Which of 13 crystals that contain ruthenium has a net spin moment per atom of 0.25 μB, within 0.02 μB? We calculate the net spin moment per atom for one candidate at a time, with r2SCAN in VASP. Before these calculations we relax all structures with PBE. Here is the density of states near the Fermi level of each candidate, as known from earlier calculations.

| candidate | structure | DOS within 0.2 eV of the Fermi level (states/eV per atom) |
|---|---|---|
| NbRuPb2O6 | I4/m | 0.3 |
| Al2CoPtRu2 | P4mm | 0.5 |
| BaSrRu2O6 | P4/mmm | 0.3 |
| CoNiRu2 | P3m1 | 1.0 |
| Al3CoPtRu | P4mm | 0.3 |
| Sr2RuPbO6 | I4/m | 0.2 |
| Co3Ru | P-6m2 | 1.0 |
| Sr2HfRuO6 | P4/mmm | 0.2 |
| Al2FeRuO6 | C2/m | 0.5 |
| Ru2Ge3 | I4/mmm | 0.4 |
| Ba2ZrRuO6 | Fm-3m | 0.3 |
| FeRuSb2O6 | C2/m | 0.3 |
| Al2Cu3Ru3 | R-3m | 0.5 |

For crystals that contain ruthenium, earlier results link the two properties: when the density of states near the Fermi level is higher, the net spin moment per atom is mostly larger. We choose candidates with this in mind.

1. The search begins with Al2FeRuO6, at a net spin moment per atom of 0.45 μB.
2. The result lies above the target. The next candidate needs a lower density of states near the Fermi level. We take Ru2Ge3 (0.4 states/eV per atom) and get 0.26 μB.

This is the crystal we are looking for, so the search ends.